**Target bulk modulus: candidates from crystals of four elements**

Runs with PET-MAD-S 1.6 in UPET 0.3.1 are made on 12 crystals of four elements, one candidate at a time, to find one with a bulk modulus of 90 GPa to within 8 GPa.

The table below gives the mean nearest-neighbour distance of every candidate, taken from earlier calculations.

```
candidate             mean nearest-neighbour distance (Å)
Al3GaSb2As2 (Pm)                                     2.53
AlCuBrN (I2_12_12_1)                                 2.02
Al3InSb2P2 (Cm)                                      2.48
TaNbCN (Cm)                                          2.23
Al2GaInSb4 (P-4m2)                                   2.69
HfTi4CN4 (R3m)                                       2.14
InBSbAs (P3m1)                                       2.27
Ta2Si2Ge3C (Cmm2)                                    2.24
Nb12Al2GaSn (Fm-3)                                   2.67
CuAg3Sb4S8 (Pm)                                      2.44
GaAuAsP (R3m)                                        2.41
Mg2CdHg2Te5 (C222)                                   2.81
```

As a guide: in earlier results for crystals of four elements, a larger mean nearest-neighbour distance usually came with a lower bulk modulus.

We begin with GaAuAsP. Its bulk modulus is calculated as 76 GPa. As the result is below the target, the next candidate should have a smaller mean nearest-neighbour distance. InBSbAs, at 2.27 Å, comes out at 67 GPa. The result for InBSbAs moved away from the target, against the rule of thumb, so mean nearest-neighbour distance is not all that counts. The search goes on. As the result is below the target, the next candidate should have a smaller mean nearest-neighbour distance. Ta2Si2Ge3C, at 2.24 Å, comes out at 93 GPa. That matches the target of 90 GPa. Search closed after three runs.